## Search over share of La replaced by Y for the wanted mean nearest-neighbour distance of La3TaO7 (Cmcm)

This part of the work searches over share of La replaced by Y for La3TaO7 (Cmcm) until its mean nearest-neighbour distance matches 2.1105 Å to within 0.0020 Å, using MACE-MPA-0 calculations in MACE 0.3.16. Only 0, 16.7, 66.7, 83.3 and 100 % are open to us as settings for the runs.

First up is the run at 66.7 %, which gives 2.1156 Å.

Since the value is too high and one run can't show the direction, we checked 100 % as well, which gives 2.1046 Å.

From the last two points, a straight line hits the target at roughly 82 %. The closest setting on offer is 83.3 %, with a result of 2.1105 Å.

That result falls inside the tolerance, which completes the search.